This search looks for the share of In replaced by Ga that brings the lattice parameter a of In2O3 (Pbcn) to 7.4650 Å, to within 0.0300 Å, using SevenNet-0 in SevenNet. Because runs can only be performed at 0, 37.5, 50, 75 and 100 %, the question comes down to choosing among these settings.

The first run, at 75 %, gives 7.6124 Å. Too high, then. With just one result there is no telling which way to turn, so the search tries 100 % next and obtains 7.4539 Å. This is within the tolerance of the target value, so no further runs are needed.